**Finding the pressure that gives ZrHfO4 (Cmmm) a chosen lattice parameter c**

The question is which pressure gives ZrHfO4 (Cmmm) a lattice parameter c of 3.25 Å, with a tolerance of 0.01 Å. Runs with SevenNet-0+D3(BJ) in SevenNet 0.13.0 settle it. The calculations cover only the settings 0, 4, 8 and 12 GPa.

We start the search at 8 GPa, which gives 3.22 Å. The value so far is too low. Since pressure usually shortens the lattice parameters, the next run moves to 0 GPa, which gives 3.25 Å. Here the result reaches the target of 3.25 Å within the tolerance, and the search ends.